### Dependence of the transverse speed of sound of AgBr (rock salt) on share of Ag replaced by Li

Calculations with PBEsol, performed in Quantum ESPRESSO, are used to determine the share of Ag replaced by Li at which AgBr (rock salt) attains a transverse speed of sound of 2.26 km/s, within 0.05 km/s. Calculations can be carried out only at the following settings: 0, 25, 75 and 100 %.

A first calculation at 0 % gives a value of 1.25 km/s. The value from the first run was too low, and that run already used an extreme setting. So the search can only go one way. 75 % comes next and gives 1.87 km/s. The last step went the right way but not far enough, so the next run is made further on, at 100 %. It gives 2.29 km/s. This result lies within the tolerance, and the search ended.